Screening crystals of space group P4/mmm that contain copper for a target maximum zone-centre phonon frequency without LO shift

This search covers 10 crystals of space group P4/mmm that contain copper. The target maximum zone-centre phonon frequency without LO shift is 293.91 cm⁻¹, within 9.00 cm⁻¹. Candidates are calculated one after the other with r2SCAN in VASP.

The mean nearest-neighbour distance of every candidate is known from earlier calculations:

```
candidate	mean nearest-neighbour distance (Å)
SrCuO2	2.1210
CuRu	2.5345
Al2CuRu	2.5646
La2CuAu	3.1951
NbAlCu2	2.5762
GaCuS2	2.4732
CuAgPt2	2.7331
CuPd2Sn	2.7726
Ga2Cu	2.5127
Al2CoCu	2.4771
```

Guide for the search: in earlier results for crystals of space group P4/mmm that contain copper, the maximum zone-centre phonon frequency without LO shift is mostly lower where the mean nearest-neighbour distance is larger.

The search starts with CuPd2Sn. Result: 201.34 cm⁻¹. Too low. So the next candidate has a smaller mean nearest-neighbour distance. This is Al2CuRu, at 2.5646 Å. Result: 420.60 cm⁻¹. A linear estimate places the target near a mean nearest-neighbour distance of 2.6848 Å. The next candidate is CuAgPt2 (2.7331 Å), the closest of those remaining, with a result of 205.18 cm⁻¹. A straight line through the last two results puts the target at a mean nearest-neighbour distance of about 2.6637 Å. Closest among those left is NbAlCu2 (2.5762 Å), which gives 298.21 cm⁻¹. It meets the target of 293.91 cm⁻¹ within the tolerance. The search stops after four runs.